The question was which of 8 crystals that contain vanadium had a maximum atomic spin moment of 0.7 μB, within 0.1 μB. I calculated the maximum atomic spin moment for one candidate at a time with LDA in GPAW 26.7.0 with local orbitals. Before these runs, the structures had already been relaxed with PBE+D3(BJ). Values of density of states near the Fermi level for all candidates were available from earlier calculations, as follows:

```
candidate         DOS within 0.2 eV of the Fermi level (states/eV per atom)
ScVTe4 (P-6m2)                                                        0.743
VAlTe4 (P-6m2)                                                        0.760
VBiS4 (P-6m2)                                                         0.898
VSeS (P-6m2)                                                          1.022
VAsSe4 (P-6m2)                                                        0.487
VTe2 (CdI2 type)                                                      0.919
VWSe2S2 (P-6m2)                                                       0.411
VSe2 (CdI2 type)                                                      0.798
```

I relied on a trend seen in earlier results for crystals that contain vanadium: a higher density of states near the Fermi level mostly came with a smaller maximum atomic spin moment.

First I calculated VBiS4. Its maximum atomic spin moment was 0.3 μB.

The result was below the target, so the next candidate needed a lower density of states near the Fermi level. I chose ScVTe4 (0.743 states/eV per atom), which gave 0.7 μB.

Since that was close enough to 0.7 μB, this crystal was the one sought.